Which of 10 crystals of space group R-3m has an elastic constant C33 of 185.76 GPa, within 10.00 GPa? We calculate the elastic constant C33 with SevenNet-l3i5 in SevenNet, one candidate at a time. From earlier calculations, the volume per atom of each candidate is known:

```
candidate   volume per atom (Å³)
MnCdO2                     12.51
GaCu2Ag4Si                 15.87
AgHF2                      14.91
In2AuPtGe2                 22.21
Al4InN5                     9.32
LiDy4Cd2Fe                 24.73
ZrGe5N8                    10.96
SrZnO2                     19.49
Ni3Cu3Sn2                  13.70
CoNi6Pd                    11.50
```

Earlier results for crystals of space group R-3m give a useful rule. A larger volume per atom mostly comes with a lower elastic constant C33. So the volume per atom guides the choice.

For Al4InN5, the first candidate, the elastic constant C33 is 578.74 GPa.

Above the target. Next candidate: In2AuPtGe2, with a larger volume per atom of 22.21 Å³. Result: 68.98 GPa.

From a straight line through the two most recent points, a volume per atom of about 19.26 Å³ is expected to meet the target. Among those left, SrZnO2 (19.49 Å³) is nearest, and its result is 191.28 GPa.

So this is the crystal we were looking for.